# The density of crystals that contain sodium: finding a suitable crystal

The problem is to find which of 17 crystals that contain sodium has a density of 6.292 g/cm³, within 0.200 g/cm³. The density is calculated with PBEsol in Quantum ESPRESSO, for one candidate at a time.

The known values of the mean atomic mass for the candidates are given in the following table.

```
candidate    structure  mean atomic mass (u)
RbNaBr2         P4/mmm                  67.1
NaVMnF6         P4_2nm                  27.0
Na3VO4           I-42m                  23.0
Na2TaNbO6         P4/m                  41.6
NaClO4            Cmcm                  20.4
NaAg3Cl4         Pm-3m                  61.1
NaAuH2O2            Pm                  42.3
NaLiHfMoO6          R3                  40.0
NaTi2BiO6        Fm-3m                  42.4
Na2LiF3           Immm                  18.3
K5NaMnCl8         Immm                  37.1
Na2SnTeO6          R-3                  38.8
BaNa2MgP2O8      P-3m1                  28.4
Na3LiC2O6           Cm                  16.3
NaLi3H4          Pm-3m                   6.0
NaTcO4          I4_1/a                  30.7
Na6S5O            P31m                  26.2
```

Among crystals that contain sodium, a higher mean atomic mass has mostly gone together with a higher density in earlier results. We use this tendency to choose among the candidates.

The first candidate is Na2SnTeO6. Its density comes out as 5.473 g/cm³.

This is too low, so a crystal with a higher mean atomic mass is taken next: NaTi2BiO6, with a mean atomic mass of 42.4 u. It gives 6.167 g/cm³.

The result matches the target of 6.292 g/cm³ within the tolerance, so this is the crystal we were looking for.